We look for a crystal among 10 crystals that contain indium whose minimum direct gap is 3.391 eV, to within 0.100 eV. Each candidate is calculated separately with HSEsol, using the unnamed code. Structural relaxation was done beforehand, with PBEsol.

Before the search, the mean atomic mass of each candidate is available. The values are these:

\begin{tabular}{lrr}
\hline
candidate & structure & mean atomic mass (u) \\
\hline
ScInO3 & R3c & 41.6 \\
InP & Pa-3 & 72.9 \\
Ba2TaInO6 & P4/mmm & 66.6 \\
Al2GaInN4 & I-4 & 36.8 \\
In2AuCl3 & P-3m1 & 88.8 \\
YSc2InN4 & I-4m2 & 43.7 \\
Ba3In2O6 & I4/mmm & 67.1 \\
Ga4InAs5 & R3m & 76.8 \\
Sc3Al2InN6 & Cm & 32.3 \\
AlInO3 & R-3c & 38.0 \\
\hline
\end{tabular}

For crystals that contain indium, earlier results indicate that the minimum direct gap is mostly smaller when the mean atomic mass is higher. The next candidate is chosen with this in mind. For AlInO3, the first candidate, the minimum direct gap is 3.654 eV. The result is above the target. We therefore choose a candidate with a higher mean atomic mass, namely ScInO3 (41.6 u), and obtain 4.338 eV. Against expectation, the value for ScInO3 moved away from the target. We keep in mind that the mean atomic mass is only a rough guide and carry on. We are above the target and go to a higher mean atomic mass: the calculation for Ba2TaInO6, with a mean atomic mass of 66.6 u, yields 3.333 eV. This value matches the target of 3.391 eV, so the crystal is the one sought, and we stop here.